Goal: an elastic constant C44 of 147 GPa, within 8 GPa. Candidates: 11 crystals with the zinc-blende structure. Method: PBE+D3 in VASP, one candidate per run. Here is the volume per atom for each candidate, taken from earlier calculations.

```
candidate  volume per atom (Å³)
BN                         5.91
AlAs                      23.12
SnC                       16.35
GaAs                      23.25
InAs                      28.92
AlSb                      29.73
BP                        11.57
BAs                       13.73
SiC                       10.40
GaSb                      29.38
InSb                      35.57
```

For crystals with the zinc-blende structure, a larger volume per atom mostly means a lower elastic constant C44. We use this to choose the next candidate.

The first candidate is GaSb. Its elastic constant C44 comes out at 38 GPa. Below the target. Next candidate: AlAs, with a smaller volume per atom of 23.12 Å³. Result: 52 GPa. Too low. We move to a smaller volume per atom and pick SnC, whose volume per atom is 16.35 Å³. This gives 114 GPa. A straight line through the last two results reaches the target at a volume per atom near 12.75 Å³. The closest candidate still left is BAs (13.73 Å³), which gives 148 GPa. So the search ends with this crystal, close enough to 147 GPa.